## Screening of crystals that contain lithium for a target transverse speed of sound

Which of 12 crystals that contain lithium has a transverse speed of sound of 1.781 km/s, within 0.070 km/s, is determined by calculating the transverse speed of sound for one candidate at a time with MACE-MPA-0 in MACE.

Known values of mean atomic mass for all candidates are given in the following table.

| candidate | mean atomic mass (u) |
|---|---|
| Ca2LiReO6 (Fm-3m) | 36.9 |
| LiCuO2 (R-3m) | 25.6 |
| Li4Mg4As3P (P-43m) | 31.7 |
| LiMg2Ag3 (P-3m1) | 63.2 |
| Li5TaSe5 (C2/m) | 55.5 |
| Li2Ta3MnO8 (R3m) | 52.8 |
| LiCuSn (P6_3/mmc) | 63.1 |
| Li2TiWO6 (R3) | 34.2 |
| LiInSe2 (P3m1) | 69.9 |
| Li2MgPb (P6_3/mmc) | 61.3 |
| LiPb2IO6 (Fm-3m) | 64.4 |
| Li5TaS5 (C2/m) | 34.2 |

For crystals that contain lithium, earlier results indicate that the transverse speed of sound is mostly lower where the mean atomic mass is higher. Candidates are chosen accordingly.

For Ca2LiReO6, the first candidate, a transverse speed of sound of 2.867 km/s is obtained. With the result too high, Li2MgPb is calculated next, as its mean atomic mass of 61.3 u is higher. The value obtained is 2.019 km/s. The last two results, joined by a straight line, point to a mean atomic mass of about 68.1 u. The candidate LiInSe2, with 69.9 u, lies closest and gives 1.672 km/s. By linear estimate, the target corresponds to a mean atomic mass of about 67.2 u. The next candidate is therefore LiPb2IO6, whose mean atomic mass is 64.4 u. It gives 1.667 km/s. The result for LiPb2IO6 moved away from the target, against the rule of thumb, so the mean atomic mass is not all that counts. The search is continued. As the last value lies below the target, LiCuSn, with a lower mean atomic mass of 63.1 u, follows. It yields 1.788 km/s. This is the crystal that was looked for. The search is concluded after five runs.